I search for the biaxial strain in the (0001) plane that brings the strain normal to the plane of TiCoNiSi3 (R3m) to -1.7 % ± 0.2 %, calculating with PBE in VASP. I can run calculations only at the following settings: -2, -1, +1 and +2 %.

Run one, at -1 %: 0.9 %. The value so far is too high. Since a crystal that is stretched in a plane usually gets thinner across it, I moved to +1 %, which gives -0.8 %. The linear estimate from the last two runs is about +2.1 %. I run the closest setting, +2 %, and get -1.6 %. The value is close enough to -1.7 %, so I end the search after three runs.